Finding the strain along [11-20] under uniaxial stress that gives SiC (wurtzite) a chosen mean nearest-neighbour distance

This section finds the strain along [11-20] under uniaxial stress at which SiC (wurtzite) has a mean nearest-neighbour distance of 1.8729 Å, within 0.0009 Å. The runs use rev-vdW-DF2 in CP2K. Runs are available only at -2.25, -1.5, -0.75 and 0 %.

Starting at 0 %, the value is 1.8913 Å. The result so far is too high. Since stretching a crystal usually moves its atoms apart, the next setting is -1.5 %. It gives 1.8792 Å.

A straight line through the last two points crosses the target at about -2.28 %. The run at -2.25 %, the nearest setting, gives 1.8734 Å. That is within the tolerance, so no further run is needed.